The aim is to identify the biaxial strain in the (11-20) plane for which Zr2Nb2MoC5 (R-3m) exhibits a volume per atom of 12.1 Å³ within 0.1 Å³. The calculations employ MACE-MPA-0 as implemented in MACE. Runs could be performed exclusively at -1.5, 0, +1.5 and +3 %, and no intermediate settings were considered.

An initial calculation at 0 % yields 11.9 Å³.

The current value is too low. As stretching a crystal usually gives it more volume, the appropriate next setting is +3 %, for which the calculation returned 12.4 Å³.

A linear estimate based on the last two runs places the target near +1.2 %. The closest available setting is +1.5 %, which yields 12.2 Å³.

This falls within the tolerance, and the search is accordingly concluded.